A screen of films with (010) faces for a chosen ionisation energy

The task: find, among 15 films with (010) faces, one with an ionisation energy of 6.066 eV, to within 0.050 eV. Each candidate is calculated separately with PW91 in GPAW 26.7.0. The structures used here come from an earlier relaxation with PBE. From earlier calculations, the band gap of each candidate is known:

```
candidate             crystal structure                     film  band gap (eV)
GeSn2Te2Se(010)                  P2_1/m                    6.5 Å           0.71
Mg2TeS(010)                          Cm                    6.5 Å           2.43
Al5Ga5In5Sb6As9(010)                  –  10 Å, Sb at the surface           0.29
AlGaInAs3(010)                        –  10 Å, As at the surface           0.82
Sc2GeTe2Se2(010)                   Imm2                    8.7 Å           0.68
MgSiN2(010)                      Pna2_1                   16.2 Å           3.02
Si3Ge4SnPbC(010)                     Cm                    3.9 Å           0.59
MgBe3O4(010)                         Cm                    5.7 Å           4.03
ZnCd2SeS2(010)                     Imm2                    4.1 Å           2.03
K2Au2GeSe4(010)                       –  10 Å, Se at the surface           1.43
MgZnCd2Te4(010)                      Cm                    9.2 Å           1.71
ZnCd3Te2Se2(010)                     Cm                   11.1 Å           1.28
Al5Ga5In5As9P6(010)                   –   10 Å, P at the surface           0.83
Al2GaSbAs2(010)                       –  12 Å, Sb at the surface           0.60
Al2GaAs3(010)                         –  12 Å, As at the surface           1.09
```

Among films with (010) faces, earlier results link band gap and ionisation energy: those with a larger band gap mostly have a higher ionisation energy. This helps us pick.

We calculate ZnCd3Te2Se2(010) first. It gives 5.465 eV.

Too low. We move to a larger band gap and pick MgSiN2(010), whose band gap is 3.02 eV. This gives 5.516 eV.

The result is below the target. Next: a crystal with a larger band gap, namely MgBe3O4(010) (4.03 eV). Result: 6.070 eV.

That matches the target. The search stops here.